The task is to find which of 14 crystals that contain indium comes to an effective electron mass of 0.54 mₑ, allowing 0.01 mₑ. The candidates are calculated with r2SCAN in VASP, one at a time. The crystal structures used here had been relaxed beforehand with a different method, PBE.

The following table shows the band gap of the candidates, which is known from earlier calculations.

```json
[
  {"candidate": "In2GeSnO7", "structure": "Cm", "band gap (eV)": 2.091},
  {"candidate": "Al3Ga4InN8", "structure": "Cm", "band gap (eV)": 2.159},
  {"candidate": "ScAl3In2N6", "structure": "P3m1", "band gap (eV)": 1.082},
  {"candidate": "YAl2InN4", "structure": "P3m1", "band gap (eV)": 1.820},
  {"candidate": "ScInGe2O7", "structure": "C2", "band gap (eV)": 3.352},
  {"candidate": "Mg2In2O5", "structure": "C2/m", "band gap (eV)": 2.316},
  {"candidate": "ScInO3", "structure": "R-3c", "band gap (eV)": 2.407},
  {"candidate": "ScInO3", "structure": "R32", "band gap (eV)": 3.373},
  {"candidate": "Al3In3WO12", "structure": "R3", "band gap (eV)": 3.209},
  {"candidate": "GaIn3O6", "structure": "R3", "band gap (eV)": 1.729},
  {"candidate": "YSc2In2N5", "structure": "Imm2", "band gap (eV)": 1.403},
  {"candidate": "InP3O9", "structure": "Cc", "band gap (eV)": 5.074},
  {"candidate": "YInPdO4", "structure": "I4mm", "band gap (eV)": 0.350},
  {"candidate": "ScInSi2O7", "structure": "C2", "band gap (eV)": 4.087}
]
```

For crystals that contain indium, previous calculations suggest that a larger band gap usually goes together with a larger effective electron mass. The search made use of this trend.

Starting with YInPdO4, the effective electron mass comes out as 0.22 mₑ. The result lies below the target, so ScInO3 (R32) is tried next, as its band gap is larger (3.373 eV). It gives 0.37 mₑ. This is too low, so the next candidate has a larger band gap: InP3O9, with 5.074 eV. It gives 0.59 mₑ. The result lies above the target, so ScInSi2O7 is tried next, as its band gap is smaller (4.087 eV). It gives 0.53 mₑ. This matches the target of 0.54 mₑ within the tolerance, so the search among the crystals ends here.